**Searching crystals of space group Pnnm for a chosen shear modulus**

Here are 11 crystals of space group Pnnm. We want one whose shear modulus comes to 180.1 GPa, within 8.0 GPa. Candidates are calculated one after another with PBEsol in the unnamed code.

The following table shows the volume per atom of each candidate. These values come from earlier calculations.

\begin{tabular}{lr}
\hline
candidate & volume per atom (Å³) \\
\hline
MgCl2 & 21.4 \\
LiCr3O8 & 11.5 \\
TiMoN2 & 9.6 \\
CaCl2 & 27.3 \\
PtGe2 & 17.4 \\
CaBr2 & 31.9 \\
CaI2 & 39.8 \\
W2C & 12.3 \\
NbMoN2 & 10.2 \\
CaF2 & 15.7 \\
RuP2 & 14.3 \\
\hline
\end{tabular}

Earlier results for crystals of space group Pnnm show a pattern. Those with a larger volume per atom mostly have a lower shear modulus. That helps steer the search.

First up is CaF2, with a result of 23.8 GPa. That is too low, so the next candidate should have a smaller volume per atom. The choice is TiMoN2, whose volume per atom is 9.6 Å³. It gives 214.6 GPa. The last two results define a straight line. It reaches the target at a volume per atom of roughly 10.7 Å³. NbMoN2, at 10.2 Å³, is the nearest candidate left, and it gives 198.6 GPa. That is too high, so the next candidate should have a larger volume per atom. The choice is W2C, whose volume per atom is 12.3 Å³. It gives 182.3 GPa. That result is close enough to the target of 180.1 GPa. The search ends with this crystal.